**Determination of the strain along [001] under uniaxial stress at which Cr2SiO4 (Fddd) attains a target band gap**

It was to be determined at which strain along [001] under uniaxial stress the band gap of Cr2SiO4 (Fddd) comes to 1.664 eV within 0.006 eV. Calculations were performed with Quantum ESPRESSO 7.5 at the PBE level. For this search, computations are limited to the settings -3, -1.5, 0, +1.5 and +3 %.

The starting point was -3 %, for which 1.695 eV was found. A value above the target was obtained in the first run, which used a setting at one end of the range. The search is therefore continued on the one remaining side, with 0 %. The result is 1.667 eV. The tolerance is met, and the search is concluded with two runs in total.